The question for Zn3AlInO6 (R3m) is at which pressure its lattice parameter c reaches 41.135 Å, within 0.020 Å. I am answering it with PBEsol calculations in VASP. For this question I am limited to the settings 0, 2.5, 5, 7.5 and 10 GPa, and I cannot place runs between them.

At 0 GPa I get 41.711 Å.

The value so far was too high. Since pressure usually shortens the lattice parameters, I moved to 5 GPa, on the side this points to, and obtained 41.299 Å.

Fitting a line to the last two runs puts the target at about 7.0 GPa, so I went to 7.5 GPa as the nearest setting. It gives 41.198 Å.

The linear estimate from the last two runs is about 9.1 GPa. At 10 GPa, the nearest setting I can use, the result is 41.101 Å.

No setting meets the tolerance. The target of 41.135 Å lies between the results for 7.5 GPa and 10 GPa, which are neighbours among the available settings, but neither result is close enough. The closer of the two is 10 GPa, at 41.101 Å. A straight line between the two results reaches the target at about 9.1 GPa.